Selecting from crystals of space group Cm that contain selenium by Debye temperature

Task: among 11 crystals of space group Cm that contain selenium, find one whose Debye temperature is 212.0 K, within 4.0 K. Candidates are computed one after another. We use PET-MAD-S 1.6 in UPET 0.3.1.

The mean atomic mass is known for all candidates. The table gives it.

```
candidate     mean atomic mass (u)
Li2HgSiTeSe3                  75.9
Al4Cd2Se3S5                   52.1
Mg7Te5SeS                     65.7
Mg3Zn3Se5S                    58.0
Mg6Te5Se                      71.9
Mg2ZnCdSe4                    67.8
Zn10TeSe8S                    72.3
Hg10TeSe8S                   139.9
Zn3HgTeSe3                    95.2
Cd10TeSe8S                    95.8
Pt2TeSe2S                    118.0
```

Among crystals of space group Cm that contain selenium, a higher mean atomic mass mostly goes with a lower Debye temperature. Earlier results show this. We use it to pick the next candidate.

1. The first candidate is Hg10TeSe8S. Its Debye temperature comes out as 138.6 K.
2. The value is too low. We choose Zn3HgTeSe3, whose mean atomic mass is lower, at 95.2 u. It returns 211.5 K.

This crystal is the one we were looking for. The search ends.